**Sc5In2N7 (I4/mmm): choice of pressure for a target density**

The target is a density of 5.87 g/cm³ for Sc5In2N7 (I4/mmm), with a tolerance of 0.01 g/cm³. The setting varied is pressure. Each run is a PBEsol calculation in VASP. The settings that can be computed are 0, 3, 6 and 9 GPa.

At 0 GPa, the first result is 5.64 g/cm³. So far the result is too low. Since pressure raises the density, the search moves to 6 GPa. The value there is 5.80 g/cm³. The next setting comes from a straight line through the last two runs, which gives about 8.6 GPa. The nearest available choice is 9 GPa. The run there gives 5.87 g/cm³. That is within the allowed distance from 5.87 g/cm³. The search is complete.